The formation energy across crystals that contain tungsten and a match to the target

To find which of 12 crystals that contain tungsten has a formation energy within 0.020 eV/atom of -0.775 eV/atom, I calculated the candidates in turn with r2SCAN+D3(BJ), using VASP.

For guidance I used the known mean atomic mass of each candidate, given in this table.

```
candidate,structure,mean atomic mass (u)
Nb2W2Te3S5,Pm,91
NbW2MoS8,P3m1,68
W4TeSe6S,Cm,114
TaNbW2Se3S5,Pm,87
VWMoS6,Cm,58
WMoSeS3,Cm,76
NbWTeSe3,P3m1,107
TaWSe2S2,P3m1,98
Ti2W2Te3S5,Cm,84
NbWSe4,P-6m2,99
NbWTe2Se2,P-6m2,115
WSnSeS3,P3m1,80
```

I chose with one rule in mind: for crystals that contain tungsten, earlier results show the mean atomic mass and the formation energy mostly rise together, so a higher mean atomic mass points to a higher formation energy.

1. The first crystal I calculated was WMoSeS3, which gave -0.935 eV/atom.
2. Too low. Next I took Nb2W2Te3S5, whose mean atomic mass is higher (91 u), and got -0.785 eV/atom.

So this one fits, and I did not need to look further.